The question is which of 12 crystals that contain magnesium reaches a Young's modulus of 284.0 GPa, with a tolerance of 10.0 GPa. PBEsol calculations in VASP test one candidate at a time.

Earlier calculations give the formation energy of each candidate, as listed below.

| candidate | formation energy (eV/atom) |
|---|---|
| Li4Mg4BiAs3 (P-43m) | -0.640 |
| CsRbMgSe2 (P-4m2) | -0.822 |
| MgZrN2 (R-3m) | -1.535 |
| MgCd3Te2Se2 (P3m1) | -0.563 |
| CaMgFeH6 (F-43m) | -0.484 |
| KMg4As2P (P4/mmm) | -0.621 |
| Mg4ZnCdO6 (Pm) | -2.251 |
| Mg2GaCuSe4 (I-42m) | -0.810 |
| Mg2SiGeO6 (R3) | -2.563 |
| MgZn2BeTe4 (P3m1) | -0.443 |
| Sr2MgSO6 (Fm-3m) | -2.321 |
| SrMg2Sb2 (P-3m1) | -0.758 |

Among crystals that contain magnesium, a higher formation energy mostly goes with a lower Young's modulus, according to earlier results. The choice of candidate follows this. The first calculation, for Li4Mg4BiAs3, gives 78.5 GPa. The result is too low. Next is Mg4ZnCdO6, whose formation energy is lower at -2.251 eV/atom, and it gives 228.8 GPa. The value falls short, so the next candidate has a lower formation energy: Mg2SiGeO6 (-2.563 eV/atom), giving 279.9 GPa. This crystal meets the target within the tolerance, which ends the search.